Finding the biaxial strain in the (0001) plane that gives MnSnO3 (R-3) a target band gap

The question here is which biaxial strain in the (0001) plane brings the band gap of MnSnO3 (R-3) to 1.42 eV within 0.02 eV, and we address it with mBJ in VASP. Before these calculations, the structures had been relaxed with PBE. Only the settings -3, -1.5, 0, +1.5 and +3 % were available for the calculations, and any answer must be drawn from them.

We begin at 0 %, which yields 1.63 eV. This is too high, and a single run does not show which way to go, so a second run is made at +3 %. It gives 1.43 eV. This meets the target of 1.42 eV within the tolerance, and the search stops.